The question is which of 10 crystals that contain indium reaches a shear modulus of 62.0 GPa, to within 2.0 GPa. Each candidate is calculated separately with SevenNet-0+D3(BJ), using SevenNet. Each candidate's mean nearest-neighbour distance is known from earlier calculations. The values are:

\begin{tabular}{lr}
\hline
candidate & mean nearest-neighbour distance (Å) \\
\hline
Y3ScAl4In4N12 (P3m1) & 2.21 \\
GaInO3 (R-3) & 2.00 \\
Y4AlGaIn4N10 (P2/m) & 2.29 \\
Al2InAs3 (Imm2) & 2.48 \\
InSb3Te4Se2 (R3m) & 2.93 \\
GaInSe2 (R3m) & 2.57 \\
ZnIn2Se4 (Aem2) & 2.54 \\
AlGa2InSbAs3 (R3m) & 2.51 \\
Ga6In2Se5S3 (P3m1) & 2.47 \\
GaInCu2O4 (Pmma) & 1.91 \\
\hline
\end{tabular}

Among crystals that contain indium, a larger mean nearest-neighbour distance mostly goes with a lower shear modulus, as earlier results show. We use this to choose among the candidates.

The first candidate is AlGa2InSbAs3. Its shear modulus comes out as 18.4 GPa. The result is below the target. The next choice is a crystal with a smaller mean nearest-neighbour distance: GaInO3, at 2.00 Å. It gives 63.6 GPa. This result is within the tolerance, so this is the crystal being sought.